### Elastic constant C12 across a set of crystals of space group P4mm

Which of 14 crystals of space group P4mm has an elastic constant C12 of 89.9 GPa, within 8.0 GPa? The elastic constant C12 is calculated with PET-MAD-S 1.6 in UPET 0.3.1, one candidate at a time.

The table below lists the formation energy of each candidate from earlier calculations.

| candidate | formation energy (eV/atom) |
|---|---|
| NaSr2SiBr | -0.82 |
| HfTaZnPt | -0.35 |
| Mo2Si3Ge | -0.36 |
| ScAl2GaN4 | -1.28 |
| CsTlBrF | -1.94 |
| Cs2Na2PBr | -0.95 |
| Ta3WMo4N4 | -0.71 |
| V3InCu3Pd | 0.02 |
| TiTaGe2 | -0.32 |
| Rb2Mg2SbP | -0.75 |
| Nb2Mo2Si7Ge | -0.42 |
| YHfCu2Si4 | -0.46 |
| TiMoGe2 | -0.30 |
| Nb2Ge2BiSb | -0.26 |

For crystals of space group P4mm, earlier results indicate that the elastic constant C12 is mostly higher where the formation energy is higher. The choice of candidates follows this.

1. A first calculation for Cs2Na2PBr gives 1.3 GPa.
2. The value is too low, so we turn to TiTaGe2, whose formation energy is higher at -0.32 eV/atom. Its result is 68.8 GPa.
3. From a straight line through the two latest results, the target corresponds to a formation energy of roughly -0.12 eV/atom. Among the remaining crystals, V3InCu3Pd (0.02 eV/atom) is closest. Its result is 111.1 GPa.
4. Joining the last two results by a straight line gives about -0.15 eV/atom as the formation energy for the target. Nb2Ge2BiSb, with -0.26 eV/atom, is nearest among those left and gives 88.8 GPa.

This crystal satisfies the tolerance and is the one looked for, and the search concludes after four runs.